We searched for the biaxial strain in the (100) plane that brings the volume per atom of GaNi5P (P4/mmm) to 11.31 Å³ within 0.02 Å³, calculating each setting with HSE12 in the unnamed code. The available runs are restricted to -1.6, -0.8, 0, +0.8 and +1.6 %, and intermediate settings were not computed.

We started at -0.8 %, which gives 11.05 Å³. It is known that stretching a crystal usually gives it more volume. As the value so far is too low, the search turned to +0.8 %, where the result was 11.23 Å³. A straight line through the last two runs reaches the target at about +1.51 %. The nearest available setting is +1.6 %, which gives 11.31 Å³. This is within the tolerance, which ends the search after three runs.